Question: which of 12 crystals of three elements has a maximum zone-centre phonon frequency without LO shift of 333.94 cm⁻¹, within 20.00 cm⁻¹? The maximum zone-centre phonon frequency without LO shift is calculated with SevenNet-l3i5 in SevenNet, one candidate at a time. Each candidate is listed with its mean atomic mass, which is already known.

```
candidate  structure  mean atomic mass (u)
CdFe5O8        F-43m                 37.12
FeCo2Ni       I4/mmm                 58.10
LaScO3          P3m1                 46.37
HfGe3Sn4        P3m1                108.90
Fe7NiN2       P4/mmm                 47.76
CoNi2Si      Heusler                 51.10
LaScO3           R32                 46.37
Al3NiRu         I4mm                 48.14
La3AlO6          R32                 53.97
CuBiTe2         P3m1                131.93
Si4Ge5Sn          Cm                 59.42
In2AuSb3       P-3m1                131.98
```

Trend for crystals of three elements from earlier results: higher mean atomic mass, mostly lower maximum zone-centre phonon frequency without LO shift. The search follows this trend.

In2AuSb3 is taken first. Result: 104.04 cm⁻¹. The result is too low. HfGe3Sn4, with a lower mean atomic mass of 108.90 u, follows and gives 222.34 cm⁻¹. Since the result falls short of the target, the search turns to Si4Ge5Sn, whose mean atomic mass is lower, at 59.42 u. Its result is 344.04 cm⁻¹. With a deviation from 333.94 cm⁻¹ inside the tolerance, this crystal is the one sought.